**Selection of a crystal by degree of spin polarisation near the Fermi level from crystals of space group F-43m**

This search looked for a crystal among 9 crystals of space group F-43m whose degree of spin polarisation near the Fermi level came to 66.66 % within 3.00 %, calculating each candidate in turn with PBE in GPAW 26.7.0. Before these calculations, all structures had been relaxed using PBEsol.

The known values of mean atomic mass for the candidates were:

\begin{tabular}{lr}
\hline
candidate & mean atomic mass (u) \\
\hline
MnAlFePt & 83.21 \\
AlCo4W & 74.43 \\
Co4WMo & 85.92 \\
Fe2NiSi & 49.62 \\
LaScFe4 & 67.87 \\
MnAlFeCo & 49.17 \\
FeCoNi2 & 58.04 \\
TaCo4W & 100.09 \\
CoCuAgSn & 87.26 \\
\hline
\end{tabular}

For crystals of space group F-43m, earlier results showed that the degree of spin polarisation near the Fermi level was mostly lower where the mean atomic mass was higher. The search made use of this.

The first candidate, AlCo4W, gave a degree of spin polarisation near the Fermi level of 12.34 %. The value lay below the target. MnAlFeCo, with a lower mean atomic mass of 49.17 u, was calculated next and gave 96.52 %. The linear estimate from the last two results pointed to a mean atomic mass of about 58.13 u, and FeCoNi2, whose mean atomic mass was 58.04 u, came closest of the remaining crystals. It gave 66.74 %. This was the crystal that had been looked for, and the search ended.